## Screening iridium-doped crystals by change in volume per atom

To find which of 9 iridium-doped crystals has a change in volume per atom of -0.33 %, within 0.06 %, we run HSE06 calculations in the unnamed plane-wave code on one candidate at a time. Earlier calculations give the distance to the site's neighbours of each candidate:

| candidate | crystal structure | defect | mean distance to neighbours (Å) |
|---|---|---|---|
| Au | fcc | Ir-doped, cell of 27 atoms | 2.88 |
| Al2Pt | antifluorite | Ir-doped, cell of 24 atoms | 2.52 |
| ZrO2 | P4_2/nmc | Ir-doped, cell of 48 atoms | 1.99 |
| Ta2O5 | C2/c | Ir-doped, cell of 28 atoms | 1.96 |
| Al6CoRh2Ru3 | Cmmm | Ir-doped, cell of 48 atoms | 2.59 |
| CoSi2 | fluorite | Ir-doped, cell of 24 atoms | 2.42 |
| AlPt | P2_13 | Ir-doped, cell of 32 atoms | 2.58 |
| AuSn | NiAs type | Ir-doped, cell of 32 atoms | 2.75 |
| ZnTe | zinc blende | Ir-doped, cell of 32 atoms | 2.63 |

We can use a trend from earlier results: in iridium-doped crystals, a larger distance to the site's neighbours usually comes with a smaller change in volume per atom.

The first candidate is Ir-doped CoSi2, with a change in volume per atom of 2.67 %.

That is too high, so the next crystal should have a larger distance to the site's neighbours: Ir-doped Au, with 2.88 Å. It gives -0.84 %.

Fitting a straight line to the last two points suggests a distance to the site's neighbours of about 2.81 Å. The candidate closest to that is Ir-doped AuSn (2.75 Å): -1.90 %.

Against the rule of thumb, Ir-doped AuSn took us away from the target. The distance to the site's neighbours alone does not decide the result, so the search goes on. Since the value is too low, the next candidate has a smaller distance to the site's neighbours: Ir-doped Al2Pt with 2.52 Å, giving -0.31 %.

So this is the crystal we wanted, found after four runs.